Here is the search for a density of 6.4 g/cm³, within 0.2 g/cm³, among 13 crystals of four elements. The density was calculated for one candidate at a time, with PBEsol in the unnamed plane-wave code.

For guidance, the table below gives the known mean atomic mass of each candidate.

```
candidate    structure  mean atomic mass (u)
Ba4Zr3HfO12      Im-3m                    60
AlGaAg2S4        I-42m                    55
TaAlCoRu          P4mm                    92
BaSrIrO4          I4mm                    69
ZnCu2PbSe4         I-4                    89
AlWSe3S           Amm2                    80
CoNiCuMo         I-4m2                    69
MgZnGe2O6           R3                    33
PtGeTeSe        P4/mmm                   119
CsKNb2O6        P4/mmm                    45
CaZrAsBr          Pmmm                    72
LaLuSc2O6        I-42m                    50
Co8CuAg2Ir          Pm                    79
```

Earlier results for crystals of four elements show that those with a higher mean atomic mass mostly have a higher density, and I used that to guide the choice.

I started with PtGeTeSe, which came out at 9.5 g/cm³. That is too high, so the next candidate had a lower mean atomic mass: ZnCu2PbSe4, at 89 u. It gave 6.4 g/cm³. So this is the crystal in question, and the search ended after two runs.